For CsLuS2 (R-3m), the share of Lu replaced by La is sought at which the band gap equals 2.313 eV within a tolerance of 0.020 eV. The calculations use AM05 in VASP 6.6.1. Before these calculations, the structures were relaxed with PBEsol. At settings other than 0, 33.3, 66.7 and 100 %, no runs could be done.

A first run is made at 100 %. It gives 2.440 eV. At the outermost setting the first result exceeds the target. The remaining candidates all lie on one side of it, so 66.7 % follows, with the result 2.301 eV.

This result is close enough to the target of 2.313 eV, so the search stops here, after two runs in total. The interpolated setting for exactly 2.313 eV is about 69.6 %.